For WMoTeS3 (single layer), the mean nearest-neighbour distance depends on the share of S replaced by Se. The aim is a mean nearest-neighbour distance of 2.548 Å, within 0.005 Å. We calculate it with PBEsol in VASP. Only the settings 0, 33.3, 66.7 and 100 % can be computed. Values between them are not available.

A first calculation at 0 % yields 2.440 Å. The value from the first run is too low. That run used the outermost setting, so nothing lies further in that direction. We therefore turn to 66.7 %, and obtain 2.486 Å. The step was in the right direction but too small. The next setting is 100 %. There the value is 2.549 Å. This lies within the tolerance of the target, so the search ends. By interpolation, the setting for exactly 2.548 Å is about 99.5 %.

All runs are collected in the following table. They appear in the order of calculation.

```
share replaced (%)  mean nearest-neighbour distance (Å)
0                                                 2.440
66.7                                              2.486
100                                               2.549
```